Goal: a minimum direct gap of 1.39 eV (within 0.01 eV) for ScInN2 (C2/m), to be reached by adjusting the biaxial strain in the (001) plane. All runs used PBE in VASP 6.6.1. Only the settings -0.8, 0, +0.8 and +1.6 % were available for runs.

Run 1 was made at 0 % and gave 1.47 eV.

Since the value was too high and one run gave no direction, the next run was placed at −0.8 %. Result: 1.53 eV.

Fitting a straight line to the last two runs gave about +1.07 %. The closest setting on hand, +0.8 %, was run next and gave 1.39 eV.

The result lay within the tolerance, so the search stopped there.